The question was which of 12 crystals that contain silver would give a minimum direct gap of 1.020 eV, with a tolerance of 0.100 eV. Candidates were calculated one after the other with mBJ in VASP 6.6.1. Before these calculations, the structures were relaxed with HSE06.

The following table lists the mean atomic mass, already known for each candidate.

```
candidate           mean atomic mass (u)
AlAgO2 (R-3m)                      41.71
MgAg2SnSe4 (I-42m)                 84.33
AlAgTe2 (I-42d)                    97.51
LiAl2AgSe4 (I-4)                   60.58
GaCd2AgS4 (I-42m)                  66.33
Ag2HgSiTe3S (Cm)                  107.41
Ag2MoO4 (spinel)                   53.67
Ag2HgSiTe3Se (Cm)                 113.27
AlAgSe2 (R-3m)                     73.20
Ag2HgSiTe3O (Cm)                  105.40
LiAl2AgTe4 (I-4)                   84.90
LiAl2AgS4 (I-4)                    37.13
```

For crystals that contain silver, earlier results had shown that the mean atomic mass and the minimum direct gap mostly moved in opposite directions, with a higher mean atomic mass giving a smaller minimum direct gap. We relied on this when choosing.

The search began with AlAgTe2. Its minimum direct gap was calculated as 2.020 eV.

With the result too high, we chose Ag2HgSiTe3Se, whose mean atomic mass of 113.27 u was higher. Its calculation gave 0.740 eV.

From the last two results, a linear estimate pointed to a mean atomic mass of about 109.82 u. Among the remaining candidates, Ag2HgSiTe3S was closest, with 107.41 u, and its result was 0.970 eV.

This crystal met the requirement, and no further candidates were checked.